**Crystals of space group P3m1: locating a crystal by its maximum zone-centre phonon frequency without LO shift**

Calculations with GFN1-xTB in tblite, done one candidate at a time, were used to find which of 8 crystals of space group P3m1 has a maximum zone-centre phonon frequency without LO shift of 943 cm⁻¹, within 30 cm⁻¹. The volume per atom of each candidate is known from earlier calculations:

| candidate | volume per atom (Å³) |
|---|---|
| Ga6SbAs5 | 24.91 |
| B3SbAs2N2 | 12.12 |
| In6SbAs5 | 29.17 |
| Si5PbC6 | 12.16 |
| Al6SbAs5 | 22.26 |
| SiGe4Sn | 25.12 |
| GeC | 12.42 |
| Si3Ge | 22.56 |

The choice is guided by earlier results for crystals of space group P3m1, where a larger volume per atom mostly came with a lower maximum zone-centre phonon frequency without LO shift.

First candidate: In6SbAs5, with a maximum zone-centre phonon frequency without LO shift of 237 cm⁻¹. Since the value is too low, a smaller volume per atom is needed. Si5PbC6, with 12.16 Å³, gives 881 cm⁻¹. The result is too low. B3SbAs2N2, whose volume per atom is 12.12 Å³ and so smaller, gives 930 cm⁻¹. This crystal meets the target within the tolerance. Total: three runs.